**Matching a wanted Debye temperature within crystals of space group Fd-3m that contain oxygen**

I looked for a crystal among 8 crystals of space group Fd-3m that contain oxygen whose Debye temperature is 436.63 K to within 6.00 K, computing one at a time with r2SCAN in the unnamed plane-wave code.

Here are the candidates with their volume per atom, taken from earlier calculations:

| candidate | volume per atom (Å³) |
|---|---|
| AgPO3 | 9.7 |
| AgNbO3 | 14.1 |
| TaAgO3 | 14.1 |
| LiReO4 | 13.6 |
| TiO2 | 24.2 |
| AgSbO3 | 13.6 |
| VAgO3 | 12.0 |
| Fe3O4 | 10.8 |

The choice uses a trend from earlier results for crystals of space group Fd-3m that contain oxygen: where the volume per atom is larger, the Debye temperature is mostly lower. The first candidate is AgSbO3, with a Debye temperature of 460.97 K. Too high. A larger volume per atom should help, so AgNbO3 (14.1 Å³) comes next and yields 441.20 K. So this one matches 436.63 K, and the search ends here.